The lattice parameter c of Sr3V2O7 (I4/mmm) as a function of the share of Sr replaced by Ca

Our aim is a lattice parameter c of 19.76 Å for Sr3V2O7 (I4/mmm), within 0.04 Å, by choosing the share of Sr replaced by Ca. We find the right setting through PBEsol calculations done with the unnamed plane-wave code. For this question, results are available only for 0, 33.3, 50, 83.3 and 100 %.

A first run at 33.3 % gives a value of 19.90 Å. The result exceeds the target, and we do not yet know which way to go. So we try 50 %, where the value is 19.74 Å. The result is within the tolerance of the target value, so no further runs are needed. In total the search took two runs. An interpolation between the runs places 19.76 Å exactly at about 47.9 %.